## Search over pressure for a target lattice parameter c of WMoSe2S2 (P-6m2)

We search for the pressure that brings the lattice parameter c of WMoSe2S2 (P-6m2) to 11.7264 Å ± 0.0300 Å, using PBE+D3(BJ) in GPAW 26.7.0. No settings other than 0, 2, 4, 6 and 8 GPa can be run.

The search begins at 0 GPa, with a result of 12.3992 Å.

The search moves to 4 GPa, because the value is too high and pressure usually shortens the lattice parameters. The result there is 11.9589 Å.

By a linear estimate, the target lies at about 6.1 GPa. The next run uses 6 GPa, the nearest available, and gives 11.8241 Å.

A straight line through the two latest results crosses the target at roughly 7.4 GPa. With 8 GPa as the nearest available setting, the run gives 11.7154 Å.

This meets the target within the tolerance, which ends the search.